### Matching a desired bulk modulus within a set of crystals of four elements

We wish to identify which of 14 crystals of four elements comes within 10.00 GPa of a bulk modulus of 186.01 GPa. Each candidate is calculated separately in MACE with MACE-MPA-0. The following table gives the mean nearest-neighbour distance for every candidate. These values were obtained in earlier calculations.

| candidate | structure | mean nearest-neighbour distance (Å) |
|---|---|---|
| GaB2AsN4 | Pm | 1.68 |
| Al8NiAgIr2 | C222 | 2.54 |
| AlGa5AsP5 | Cm | 2.33 |
| InCuSnBi | P3m1 | 2.82 |
| Zn2Al3InO8 | R-3m | 1.97 |
| MgZn2CdO4 | P1 | 2.00 |
| AlAuPt10P2 | Pmmm | 2.52 |
| TaNb2CrN4 | R-3m | 2.15 |
| LiGaAgPt | F-43m | 2.72 |
| ZrVSiC | P4/mmm | 2.35 |
| CoNi2Si4Ge2 | Imm2 | 2.36 |
| Bi4TeSeO4 | Cmmm | 2.55 |
| NbMo3C2N2 | P3m1 | 2.18 |
| Hf2TiWC4 | C2/m | 2.22 |

Earlier results for crystals of four elements show that those with a larger mean nearest-neighbour distance mostly have a lower bulk modulus. We use this trend to guide our choice. We begin with MgZn2CdO4. Its bulk modulus comes out as 96.21 GPa. We are below the target, so we look for a smaller mean nearest-neighbour distance. The choice falls on GaB2AsN4, with 1.68 Å, which gives 181.00 GPa. This crystal therefore meets the target of 186.01 GPa, and the search is complete. It took two runs.